At which biaxial strain in the (001) plane does the strain normal to the plane of Ga2PN (P4/mmm) come to 1.331 %, within 0.100 %? Calculations with LAK in VASP answer this. No values are stored for settings other than -2.4, -1.2, +1.2 and +2.4 %.

The first run, at −1.2 %, gives 0.853 %. The value so far is too low. Since a crystal that is stretched in a plane usually gets thinner across it, the next run uses −2.4 %, which gives 1.276 %. With the target of 1.331 % met within the tolerance, the search ends.